We seek the share of In replaced by Al at which the Poisson's ratio of InAs (zinc blende) reaches 0.2682 within 0.0010, using calculations with PBE in VASP 6.6.1. Runs exist for 25, 50, 75 and 100 % and for no other setting.

We start at 75 %, which gives 0.2611.
The result is below the target. To find the direction, a second run is made at 50 %, which gives 0.2675.
The target of 0.2682 is thus met within tolerance, after two runs.